Which of 8 crystals that contain platinum has a refractive index of 1.67, within 0.01? I calculate the refractive index with PBEsol in Quantum ESPRESSO 7.5, one candidate at a time.

Earlier calculations provide the band gap for each candidate, as follows.

```
candidate         band gap (eV)
Rb2PtH6 (Fm-3m)             3.9
K2PtH4 (I4/mmm)             2.6
K2PtBr4 (P4/mmm)            1.4
Na2PtH6 (Fm-3m)             3.4
Cs2PtCl6 (Fm-3m)            1.9
Cs2PtH6 (Fm-3m)             3.8
Li2PtH6 (Fm-3m)             2.5
K2PtH6 (Fm-3m)              3.8
```

Earlier results for crystals that contain platinum show that those with a larger band gap mostly have a lower refractive index. I used this to choose among the candidates.

My first calculation is for K2PtH4 and gives 1.73. That is too high, so I take a crystal with a larger band gap next: Cs2PtH6, with 3.8 eV. It gives 1.69. To bring the value down, I pick Rb2PtH6, with a larger band gap (3.9 eV), and get 1.67. This crystal meets the target of 1.67, which ends the search.